Which of 12 crystals of space group Pmm2 has a mean nearest-neighbour distance of 2.0019 Å, within 0.0300 Å? I calculated the mean nearest-neighbour distance with PBE in the unnamed plane-wave code, one candidate at a time.

For every candidate, the mean atomic mass is already known:

| candidate | mean atomic mass (u) |
|---|---|
| LiZrNbAu | 97 |
| Hf2TiVSi4 | 71 |
| ZrWO5 | 51 |
| Ba2NbGaO6 | 53 |
| GaIn5N6 | 61 |
| AlCu6Sn | 66 |
| SrHgPI | 112 |
| SrHf2SnO6 | 66 |
| ZnCd3S4 | 66 |
| ZnCd3Se4 | 90 |
| Zr2HfTiO8 | 45 |
| ZrTiSn2O6 | 47 |

Among crystals of space group Pmm2, earlier results suggest that a higher mean atomic mass mostly goes with a larger mean nearest-neighbour distance. That gave me a way to choose.

First up is ZnCd3S4, with a mean nearest-neighbour distance of 2.4634 Å. Since the value is too high, I chose Zr2HfTiO8, with a mean atomic mass of 45 u, which is lower. The result is 2.0309 Å. This is the crystal I was looking for, and the search ends after two runs.